The goal is a volume per atom of 10.273 Å³ for MoN (NiAs type), within 0.040 Å³. We vary the share of Mo replaced by Nb and calculate each setting with r2SCAN in the unnamed code. The workflow accepts only 0, 33.3, 50, 83.3 and 100 % as settings, so the answer has to come from this list.

We start at 100 % and get 10.839 Å³. We begin at the edge of the range and get a value that is too high. This leaves one direction open, so we continue with 83.3 % and obtain 10.677 Å³. Since the last step helps but is too small, we go on to 50 % and obtain 10.389 Å³. A straight line through the last two points meets the target at roughly 37 %. At 33.3 %, the nearest setting, we get 10.246 Å³. That is within the tolerance, so no further runs are needed.